Target: a lattice parameter a of 3.78 Å for HfWO5 (Pmn2_1), within 0.01 Å, to be reached by adjusting the pressure. Runs use TPSS in VASP. The settings open to us are limited to 0, 4, 8 and 16 GPa.

Starting at 0 GPa: 3.87 Å. Next run: 4 GPa, chosen because the value is too high and pressure usually shortens the lattice parameters. It gives 3.85 Å. A linear estimate from the last two runs points to about 18.0 GPa. The closest available setting, 16 GPa, gives 3.78 Å. Close enough to 3.78 Å, and the search stops here.

All runs above, in order of execution:

| pressure (GPa) | a (Å) |
|---|---|
| 0 | 3.87 |
| 4 | 3.85 |
| 16 | 3.78 |